Crystals that contain lutetium: locating a target band gap

Which of 16 crystals that contain lutetium has a band gap of 1.7 eV, within 0.2 eV? Candidates are calculated one after another with PBE in VASP 6.6.1.

Known values of the volume per atom from earlier calculations are collected for all candidates here.

```
candidate,volume per atom (Å³)
Lu3ZrSe4 (Pm-3m),22.05
LuYAl2O6 (Pm),11.73
LuCo3P2 (P6/mmm),12.87
LuAlGaN3 (Imm2),10.71
LuTaO4 (I-4m2),14.39
LaLuAl2O6 (Pmma),10.65
LaLuCu2O4 (C2/m),16.44
LuTaS2 (R-3m),17.54
LuNbO4 (P2_1),11.79
LuY2Bi3O9 (P31m),14.66
LuMg3 (Cu3Au type),24.56
Lu2SiO5 (P2_1/c),12.39
LuHg (CsCl type),24.46
LuTa2AlO8 (P2),11.52
LuInO3 (C2/m),13.90
LuNi2Si2 (I4/mmm),14.61
```

Earlier results for crystals that contain lutetium show that those with a larger volume per atom mostly have a smaller band gap. This guides the choice among the candidates.

1. LuCo3P2 comes first. Its band gap is 0.0 eV.
2. Since the result falls short of the target, LuAlGaN3 follows, its volume per atom being smaller at 10.71 Å³. The result is 1.7 eV.

With this result, the crystal sought has been found, and the search stops after two runs.